## Screening crystals of space group I-4m2 for a target minimum direct gap

Which of these 10 crystals of space group I-4m2 comes to a minimum direct gap of 2.172 eV within 0.070 eV? Candidates are taken one at a time, with rSCAN calculations in GPAW 26.7.0. The mean atomic mass is available for all the candidates, as follows.

```
candidate   mean atomic mass (u)
AlB2As3                    45.56
AlIn2N3                    49.77
Ga3AsP2                    57.67
Al2InSbAs2                 73.40
AlIn2As3                   80.23
Al2GaP3                    36.10
In3SbP2                    88.03
Ga3Sb2As                   87.94
Al2InSbP2                  58.75
ZrHfO4                     55.62
```

For crystals of space group I-4m2, earlier data show a smaller minimum direct gap mostly accompanying a higher mean atomic mass. That trend informs which candidate comes next.

The first candidate is AlIn2As3, and its minimum direct gap comes out as 0.757 eV.

Below target, hence a candidate with a lower mean atomic mass: Al2InSbP2, with 58.75 u, giving 1.318 eV.

Since that is too low, AlB2As3 is run next for its lower mean atomic mass (45.56 u). It gives 0.938 eV.

The result for AlB2As3 moved away from the target, against the rule of thumb, so mean atomic mass is not all that counts. The search goes on. As the result is below the target, the next candidate should have a lower mean atomic mass. Al2GaP3, at 36.10 u, comes out at 2.171 eV.

This is the crystal we were looking for, so the search stops here.